Finding a crystal with a given basal-plane lattice thermal conductivity at 300 K among crystals that contain phosphorus

Here the task was to find, among 10 crystals that contain phosphorus, a crystal with a basal-plane lattice thermal conductivity at 300 K of 41.70 W/(m K) (tolerance 1.00 W/(m K)). We worked through them one by one with PET-MAD-S 1.6 calculations in UPET.

The table below gave the Debye temperature for every candidate, taken from earlier calculations.

| candidate | structure | elastic Debye temperature (K) |
|---|---|---|
| Ga3SbAsP | P3m1 | 315.95 |
| Al3SbAsP | P3m1 | 364.79 |
| Ga2InP3 | P3m1 | 364.36 |
| AlIn2AsP2 | P3m1 | 307.41 |
| In3SbAsP | P3m1 | 228.39 |
| Cs2Mg2SbP | P4mm | 207.75 |
| Al4GaP5 | I-4 | 509.14 |
| B3SbAsP | P3m1 | 630.61 |
| Al5SbAsP3 | R3m | 417.75 |
| Al3Ga2As3P2 | R3m | 394.80 |

Earlier work on crystals that contain phosphorus had shown that a higher Debye temperature mostly meant a higher basal-plane lattice thermal conductivity at 300 K, so we chose accordingly. We picked B3SbAsP to start with, and it came out at 195.60 W/(m K). It was too high, so we went for a crystal with a lower Debye temperature. That was AlIn2AsP2, at 307.41 K, and it came out at 35.98 W/(m K). Going by a straight line through the two latest results, we wanted a Debye temperature near 318.99 K. That pointed to Ga3SbAsP, with 315.95 K, which gave 23.18 W/(m K). This time the rule of thumb failed. Ga3SbAsP took us further from the target, so the Debye temperature was not all that counted. We kept going. With the result below the target, we chose Ga2InP3, which had a higher Debye temperature at 364.36 K, and got 41.40 W/(m K). That matched 41.70 W/(m K), which made this the crystal we had been after.